The isotropic strain at which BP (zinc blende) reaches a target minimum direct gap

We look for the isotropic strain that brings the minimum direct gap of BP (zinc blende) to 3.48 eV within 0.01 eV, using LDA in the unnamed code. The set of possible settings consists of -3, -2.5, -2, -1.5, -1, -0.5, 0, +0.5, +1, +1.5, +2, +2.5 and +3 % and nothing in between.

A first run at +1 % returns 3.38 eV. This falls short of the target, and one point cannot tell the direction. A second run at +2 % gives 3.34 eV. The linear estimate from the last two runs points to about −1.50 %. We run at −1.5 %, the closest available setting, and obtain 3.51 eV. A straight line through the last two runs reaches the target at about −0.88 %. The nearest available setting, −1 %, gives 3.48 eV. The result meets the target 3.48 eV within the tolerance, and we stop here after four runs.